For LiF (CsCl type), the volume per atom is sought at which the band gap amounts to 6.13 eV, with a tolerance of 0.10 eV. Calculations with PBE in VASP serve to find it. The settings open to calculation are restricted to 7.791, 7.951, 7.966, 8.136, 8.169, 8.384, 8.64, 8.891, 9.038 and 10.278 Å³.

A first calculation is made at 8.64 Å³, giving 7.27 eV. This value is too high. Since a single run does not show in which direction to proceed, a second run is made at 8.384 Å³. It gives 7.51 eV. A straight line through the last two runs reaches the target at about 9.856 Å³. The nearest available setting is 10.278 Å³, which gives 6.08 eV. The tolerance is thereby met, and no further runs are needed.